Among 9 crystals of space group R3 that contain tin, a crystal with a longitudinal speed of sound of 3.97 km/s, within 0.05 km/s, is sought. Candidates are calculated one after the other with SevenNet-0 in SevenNet.

The following table gives the mean atomic mass, already known, for each candidate.

\begin{tabular}{lr}
\hline
candidate & mean atomic mass (u) \\
\hline
Si4GeSn3 & 67.6 \\
Al2SnPbO6 & 47.6 \\
AlInGeSnO6 & 42.9 \\
LiSn2BiO6 & 54.9 \\
MgZnSn2O6 & 42.3 \\
Mg2HfSnO6 & 44.2 \\
MgZnGeSnO6 & 37.7 \\
HfCd2SnO6 & 61.8 \\
ZnCdGeSnO6 & 46.5 \\
\hline
\end{tabular}

In choosing candidates, use is made of earlier results for crystals of space group R3 that contain tin, in which a lower longitudinal speed of sound was mostly found where the mean atomic mass was higher.

A first calculation was made for HfCd2SnO6, giving 5.55 km/s. Since the result was too high, Si4GeSn3 was chosen next for its higher mean atomic mass of 67.6 u. A value of 3.96 km/s was obtained. This crystal is therefore taken to be the one sought, and the search is concluded after two runs.